Finding the strain along [0001] under uniaxial stress at which YCuO2 (P6_3/mmc) reaches a set transverse strain

Goal: a transverse strain of 0.602 % for YCuO2 (P6_3/mmc), within 0.060 %, by adjusting the strain along [0001] under uniaxial stress. All runs use PBEsol in SIESTA. Runs are possible at -1.6, -0.8, +0.8 and +1.6 %, and at no settings outside this list.

Starting at -0.8 %, I get 0.297 %.
The value so far is too low. Since a crystal that is stretched in one direction usually shrinks across it, I moved to -1.6 %, which gave 0.596 %.
The search is complete after two runs, as the result falls within the tolerance.